Calculations with r2SCAN+rVV10 in VASP 6.6.1, made for one candidate at a time, are used to identify which of 12 crystals of three elements has a maximum atomic spin moment of 1.323 μB, within 0.030 μB. For the relaxation of the structures, which was done first, PBE+D3(BJ) was used.

The following table lists the density of states near the Fermi level of each candidate, known from earlier calculations.

```
candidate  structure  DOS within 0.2 eV of the Fermi level (states/eV per atom)
VBiSe4         P-6m2                                                        0.4
ReMo2S6         P3m1                                                        0.3
VBiTe4         P-6m2                                                        0.5
Hf2VS6          C2/m                                                        0.3
VMoSe4         P-6m2                                                        0.1
VSnTe4          P2/m                                                        0.6
HfVSe4          C2/m                                                        0.3
ReMoTe4        P-6m2                                                        0.3
Re2Te3Se        P3m1                                                        0.5
HfVS4           P2/m                                                        0.3
HfVSe4          P2/m                                                        0.4
FeSbS4          P3m1                                                        0.9
```

Among crystals of three elements, a higher density of states near the Fermi level has mostly gone with a larger maximum atomic spin moment in earlier results. The choice of candidate follows this. As a starting point, Hf2VS6 is calculated, giving a maximum atomic spin moment of 1.135 μB. The value is below the target. Moving to a higher density of states near the Fermi level, the search turns to VBiSe4 (0.4 states/eV per atom), which gives 1.269 μB. Too low a result leads to VBiTe4, a candidate with a higher density of states near the Fermi level (0.5 states/eV per atom). The calculation gives 1.317 μB. In total three runs were needed to find the crystal that was looked for.